The goal is a density of 4.803 g/cm³ for FeB4 (Pnnm), within 0.008 g/cm³. We look for the pressure that gives it. The runs use PBEsol in Quantum ESPRESSO. Nothing between the listed points is computed. The available settings are 0, 2.5, 5, 7.5 and 10 GPa.

Start with 0 GPa. The value comes out at 4.685 g/cm³. The value came out too low. What we know is that pressure raises the density. So 5 GPa is the sensible next step. It gives 4.765 g/cm³. From a straight line through the last two runs, the target sits at roughly 7.4 GPa. Running at 7.5 GPa, the closest option, gives 4.804 g/cm³. That result falls inside the tolerance. The search ends here, with three runs in total.